The task: find, among 12 crystals that contain aluminium, a crystal whose formation energy is -0.63 eV/atom within 0.03 eV/atom. We run PET-OMat-S in UPET, one candidate at a time. Here is the mean nearest-neighbour distance of each candidate, as found in earlier calculations.

```
candidate       structure  mean nearest-neighbour distance (Å)
Al7As4P3               C2                               2.4142
Ta4AlC3          P6_3/mmc                               2.2805
AlNi                 Pmmn                               2.4565
Nb3AlRhMo3           Pmm2                               2.5998
AlCo                 R-3m                               2.4945
Al3Ga4InSbAs7          Pm                               2.5028
ScAlInN3             Imm2                               2.1398
Sc3AlN4              Imm2                               2.0570
Al3AgAsPTe2    I2_12_12_1                               2.5314
Ti2Al5Ni               P2                               2.7105
Al3GaS6                R3                               2.4003
Al3AgSn                Cm                               2.8392
```

Among crystals that contain aluminium, a larger mean nearest-neighbour distance has mostly gone with a higher formation energy in earlier results. That guides which candidate we try.

Starting with Al3AgSn, we get 0.08 eV/atom. Since that is too high, we choose Al3Ga4InSbAs7, with a smaller mean nearest-neighbour distance of 2.5028 Å, and obtain -0.32 eV/atom. A straight line through the last two results puts the target at a mean nearest-neighbour distance of about 2.2421 Å. The nearest remaining candidate is Ta4AlC3, at 2.2805 Å, and it gives -0.63 eV/atom. This is the crystal we were after, found after three runs.